## Looking through films with (010) faces that contain nitrogen for the right electron affinity

Among 9 films with (010) faces that contain nitrogen, I looked for one with an electron affinity of 3.78 eV, within 0.07 eV, calculating one at a time with r2SCAN in the unnamed plane-wave code. Relaxation of the structures was done earlier, with PBE. Here is the band gap for each candidate, taken from earlier calculations:

```
candidate          crystal structure    film  band gap (eV)
GaIn3N4(010)                      Cm   5.2 Å          0.657
Sc3Al2N5(010)                   Immm   6.6 Å          1.359
TaAlN2O(010)                      Cc   6.1 Å          1.706
ScAlGaN3(010)                   C2/c  13.9 Å          1.678
Ga3InN4(010)                      Cm   8.3 Å          1.351
AlGaIn3Sb3N2(010)                 Cm   8.0 Å          0.597
AlGaIn3As3N2(010)                 Cm   3.9 Å          2.081
AlWMo2N4(010)                     Cm   6.2 Å          0.237
ScAlIn2N4(010)                    Cm   5.2 Å          1.017
```

To choose, I relied on what earlier results show for films with (010) faces that contain nitrogen: where the band gap is larger, the electron affinity is mostly smaller.

1. First up was ScAlGaN3(010), with a result of 2.63 eV.
2. Too low, so I picked GaIn3N4(010), whose band gap of 0.657 eV is smaller. Its result was 4.75 eV.
3. Drawing a straight line through the last two points suggests a band gap of roughly 1.124 eV. The closest remaining candidate is ScAlIn2N4(010), at 1.017 eV, which gave 3.79 eV.

This one fits, and the search ended after three runs.